### Finding the share of Al replaced by Ga that gives MgAl2O4 (spinel) a chosen Debye temperature

The aim is to find the share of Al replaced by Ga at which MgAl2O4 (spinel) has a Debye temperature of 634 K, within 10 K. The runs were made with PBEsol in VASP. Calculations can be run only at the settings 0, 25, 50, 75 and 100 %, so the answer has to be taken from among these values.

A first run is made at 0 %. It gives 825 K.

The search began at the edge of the available settings, where the result came out too high. This leaves one direction open, and the run with 50 % gives 692 K.

A linear estimate from the last two results places the target near 72 %, so the next run is at 75 %, the closest setting. It gives 636 K.

Since this falls within the tolerance, the search is complete after three runs.